Tuning the mean nearest-neighbour distance of RbNiCl3 (P6_3/mmc) by biaxial strain in the (0001) plane

We ask at which biaxial strain in the (0001) plane the mean nearest-neighbour distance of RbNiCl3 (P6_3/mmc) reaches 2.6301 Å, within 0.0010 Å, and answer with PBE calculations in the unnamed plane-wave code. Runs are available at -2.25, -1.5, -0.75 and 0 % and at no other setting.

We start at 0 % and obtain 2.6427 Å. It is known that stretching a crystal usually moves its atoms apart. As the present result is too high, the search continues with -0.75 % and finds 2.6363 Å.

From the last two runs, a linear estimate puts the target at about -1.48 %. The run at -1.5 %, the nearest available setting, returns 2.6298 Å. With this the search reaches 2.6301 Å within the tolerance and stops.